The pressure is sought at which CoPd (R-3m) has a density of 10.778 g/cm³, within 0.030 g/cm³, using calculations with SevenNet-l3i5 in SevenNet 0.13.0. Runs could be performed at 0, 3, 6, 9 and 12 GPa and at no other settings.

The first run, at 0 GPa, gives 10.190 g/cm³. The result is too low, and because pressure raises the density, the search moves to 6 GPa, where the value is 10.508 g/cm³.

A linear estimate from the last two runs puts the target near 11.1 GPa. The closest setting available is 12 GPa, which gives 10.795 g/cm³. This falls within the tolerance, which concludes the search.